### Finding the right pressure for a chosen lattice parameter c in MgCu2SiO4 (P-3m1)

The task is to find the pressure at which MgCu2SiO4 (P-3m1) has a lattice parameter c of 11.713 Å, within 0.004 Å, using MACE-MPA-0 calculations in MACE 0.3.16. The search is confined to 0, 2, 4 and 6 GPa, as these are the only settings at which runs can be made.

The first run, at 0 GPa, gives 11.776 Å.

The result so far is too high, and physics points the way: pressure usually shortens the lattice parameters. Moving accordingly to 2 GPa gives 11.745 Å.

A straight line through the last two runs reaches the target at about 4.1 GPa. The nearest available setting is 4 GPa, which gives 11.715 Å.

That is within the tolerance, so the search ends after three runs.

The table that follows gathers every run in this search, from first to last.

```
pressure (GPa)   c (Å)
0               11.776
2               11.745
4               11.715
```